# Finding the biaxial strain in the (0001) plane that gives YTe (WC type) a set mean nearest-neighbour distance

The task is to set the biaxial strain in the (0001) plane so that the mean nearest-neighbour distance of YTe (WC type) is 3.140 Å, give or take 0.001 Å. We use PBE calculations in VASP. Only the following settings are possible for the runs: 0, +0.75, +1.5 and +2.25 %.

The first run is at 0 %. It gives 3.118 Å.

The value so far is too low. We know that stretching a crystal usually moves its atoms apart. So the next run used +1.5 %. It gave 3.133 Å.

A linear estimate from the last two runs gives about +2.20 %. The closest setting we have is +2.25 %. The run there gives 3.141 Å.

That is close enough to the target of 3.140 Å. The search stops here.